The aim is the biaxial strain in its plane at which GaIn3Se3S (single layer) has a mean nearest-neighbour distance of 2.5082 Å, within 0.0010 Å. Runs with PET-OMAD-S in UPET are used to find it. The available settings are limited to -1.5, -0.75, 0, +0.75 and +1.5 %.

The search starts at 0 %, which gives 2.5211 Å. It is known that stretching a crystal usually moves its atoms apart. The value so far being too high, −1.5 % was chosen next and gave 2.5079 Å. This lies within the tolerance of the target, so the search ends.